Which of the crystals of space group R3m has the wanted density

The task is to find, among 8 crystals of space group R3m, one with a density of 8.0 g/cm³, to within 0.2 g/cm³. Each candidate is calculated separately with PET-OMat-S in UPET 0.3.1. Each candidate's mean atomic mass is known from the start and appears in the following table.

<table>
<tr><th>candidate</th><th>mean atomic mass (u)</th></tr>
<tr><td>Ge4PbC5</td><td>55.8</td></tr>
<tr><td>Nb3V3Fe2</td><td>67.9</td></tr>
<tr><td>Zr2Si3C5</td><td>32.7</td></tr>
<tr><td>Al2InB2N5</td><td>26.0</td></tr>
<tr><td>Hg2Pb3SeS4</td><td>123.0</td></tr>
<tr><td>Al3Ga2AsP4</td><td>41.9</td></tr>
<tr><td>Mg2TeSe</td><td>63.8</td></tr>
<tr><td>Al7As3P4</td><td>38.4</td></tr>
</table>

Within crystals of space group R3m, the density has mostly been higher where the mean atomic mass is higher, according to earlier results. This rule, limited to crystals of space group R3m, steers the choice of candidates.

We begin with Zr2Si3C5. Its density comes out as 4.2 g/cm³. Since the result lies below the target, we turn to a crystal with a higher mean atomic mass. This is Nb3V3Fe2, at 67.9 u, and it gives 7.9 g/cm³. This crystal meets the target of 8.0 g/cm³, and the search stops after two runs.